A search through sheets that contain oxygen for a specific ionisation energy

The question is which of 10 sheets that contain oxygen has an ionisation energy of 7.2 eV, within 0.2 eV. The ionisation energy is calculated with vdW-DF-C09 in SIESTA 5.4.2, one candidate at a time. Here are the mean nearest-neighbour distances of the candidates, taken from calculations done before:

```
candidate          form  mean nearest-neighbour distance (Å)
PtO2           3 layers                               2.0393
MoSnO5     single layer                               1.8841
MoO3       single layer                               1.7784
PbO            4 layers                               2.3534
ZnMoO4     single layer                               1.8481
SnO            3 layers                               2.2584
IO3        single layer                               1.9338
MgPb3O4        2 layers                               2.1466
CrClO      single layer                               2.0789
YIO        single layer                               2.6027
```

A rule of thumb from earlier work on sheets that contain oxygen: where the mean nearest-neighbour distance is larger, the ionisation energy is mostly lower. This guides the choice here.

Starting with MgPb3O4, the result is 4.3 eV. That is too low, so the next candidate should have a smaller mean nearest-neighbour distance: MoO3, with 1.7784 Å. It gives 8.4 eV. A linear estimate from the last two results suggests a mean nearest-neighbour distance of about 1.8862 Å. Among those left, MoSnO5 is closest with 1.8841 Å. Its result is 8.1 eV. Too high. A larger mean nearest-neighbour distance should help, so PtO2 is next, with a mean nearest-neighbour distance of 2.0393 Å, and it gives 7.2 eV. So this crystal is the one, found after four runs.